Calculations with PBE in the unnamed plane-wave code are used to determine the pressure at which the density of WSi2 (I4/mmm) equals 12.38 g/cm³, within 0.10 g/cm³. Runs can be performed at -2, -1, 0, 3, 7, 15, 30, 50, 75 and 100 GPa, and at no other setting.

At 3 GPa, the first run yields 9.85 g/cm³. It is known that pressure raises the density. As the value was too low, the search moved to 7 GPa, and the result was 10.01 g/cm³. Linear estimation from the last two runs places the target near 66.2 GPa. The closest available setting, 75 GPa, gives 12.07 g/cm³. The direction was correct but the step too small. Continuing to 100 GPa gives 12.63 g/cm³. The search ends without a match. The settings 75 GPa and 100 GPa are adjacent, and their results bracket the target of 12.38 g/cm³, yet both fall outside the tolerance. The closest result, 12.63 g/cm³, belongs to 100 GPa. A straight line between the two results meets the target at approximately 88.8 GPa.